The surface energy of films with (010) faces and the search for a target value

We searched 17 films with (010) faces for one with a surface energy of 0.795 J/m², within 0.070 J/m². Each candidate was calculated in turn with r2SCAN in VASP. The candidates and their mean nearest-neighbour distance, taken from earlier calculations, are given below.

```
candidate	crystal structure	film	mean nearest-neighbour distance (Å)
Ag2PdO2(010)	Immm	11.4 Å	2.138
LaCO(010)	C2/m	7.9 Å	1.941
GaIn2SbAs2(010)	Cm	6.4 Å	2.556
Cd5HgS6(010)	Cm	6.3 Å	2.492
MgZnO2(010)	Cmmm	11.7 Å	1.913
HfTaNbC3(010)	Imm2	6.7 Å	2.189
Al2PN(010)	Cm	15.6 Å	1.989
ZnInAgTe3(010)	Cm	6.7 Å	2.663
TiTaAl3Co(010)	Amm2	3.7 Å	2.464
GaIn2AsP2(010)	Imm2	18.4 Å	2.443
ZrTiSi4(010)	P-1	10.0 Å	2.473
HfTiS4(010)	Pc	12.4 Å	2.389
OsP2(010)	Pnnm	8.8 Å	2.245
HfSnO4(010)	Pnc2	7.3 Å	1.993
HfSiO4(010)	Cmmm	13.1 Å	1.838
B3SbAs2(010)	Imm2	10.5 Å	2.096
CaCl2(010)	Pnnm	16.0 Å	2.714
```

We guided the choice by a trend seen in earlier results for films with (010) faces. Those with a larger mean nearest-neighbour distance mostly show a lower surface energy.

The first candidate is MgZnO2(010). Its surface energy is 3.528 J/m².

The value is too high. The next candidate, CaCl2(010), has a larger mean nearest-neighbour distance of 2.714 Å and gives 0.324 J/m².

The linear estimate for the mean nearest-neighbour distance is 2.596 Å. Among those left, GaIn2SbAs2(010) is closest, at 2.556 Å. Its value is 0.551 J/m².

A straight line through the last two results puts the target at a mean nearest-neighbour distance of about 2.386 Å. Of the remaining candidates, HfTiS4(010) comes nearest (2.389 Å). It gives 0.878 J/m².

A straight line through the last two results points to a mean nearest-neighbour distance near 2.431 Å. The nearest candidate left is GaIn2AsP2(010) (2.443 Å), and it gives 0.749 J/m².

It is therefore the crystal we were looking for. The search took five runs.